Finding the share of Hf replaced by Sc that gives HfB2 (P6/mmm) the elastic constant C44 I want

Which share of Hf replaced by Sc brings the elastic constant C44 of HfB2 (P6/mmm) to 278.1 GPa, within 4.0 GPa, can be answered with PBEsol calculations in VASP, and that is what was done here. The calculations can only be done at 0, 25, 75 and 100 %, not at values in between.

The first run, at 100 %, gives 195.3 GPa. The first run used the setting at the very end of the range, and its result was too low, so the search continued with the settings on the only side left, beginning with 25 %. It gave 266.4 GPa.

Continuing in the same direction to 0 %, since the previous step did not go far enough, gives 278.7 GPa. The result is within the tolerance, which ends the search after three runs.